**Search over biaxial strain in the (0001) plane for the mean nearest-neighbour distance of ZnSiN2 (P3m1)**

The question was at which biaxial strain in the (0001) plane the mean nearest-neighbour distance of ZnSiN2 (P3m1) reached 1.7835 Å, within 0.0010 Å. It was answered with LDA calculations in SIESTA 5.4.2. Runs were available for 0, +1.2, +2.4 and +3.6 %, and only for these.

A first run was made at 0 %. It gave 1.7674 Å. The result up to this point was too low, and stretching a crystal usually moves its atoms apart. The search accordingly moved to +1.2 %, where the value was 1.7756 Å. Taking a straight line through the previous two runs, the target lay at about +2.4 %. +2.4 % was the nearest setting available and gave 1.7841 Å. This lay close enough to 1.7835 Å, and the search was ended after three runs.